At which biaxial strain in the (100) plane does the isotopically pure lattice thermal conductivity at 300 K of GeO2 (rutile) reach 36 W/(m K), within 1 W/(m K)? Calculations with PET-OMAD-S in UPET 0.3.1 answer this. Runs are available only at -0.75, 0, +0.75 and +1.5 %.

A first calculation at 0 % yields 42 W/(m K). Since the value is too high and one run leaves the direction open, we test -0.75 % and get 45 W/(m K).

A straight line through the last two runs reaches the target near +1.50 %. The nearest available setting, +1.5 %, gives 36 W/(m K). That matches 36 W/(m K) within tolerance, so the search stops here, after three runs.